My aim was to find the biaxial strain in the (001) plane for which the volume per atom of NaAg3I4 (P-43m) comes to 36.790 Å³ with an accuracy of 0.030 Å³. I did this with GFN1-xTB in tblite. My calculations are limited to the settings -1.5, -0.75, 0, +0.75 and +1.5 %.

At +1.5 %, where I began, the value came out as 37.149 Å³. The value so far was too high. Since stretching a crystal usually gives it more volume, I moved to 0 %, which gave 36.913 Å³.

The straight line through the two most recent points meets the target at about -0.78 %, so I chose -0.75 % as the nearest possible setting. This gave 36.792 Å³. Since this lies within the tolerance, I took it as the final result and stopped.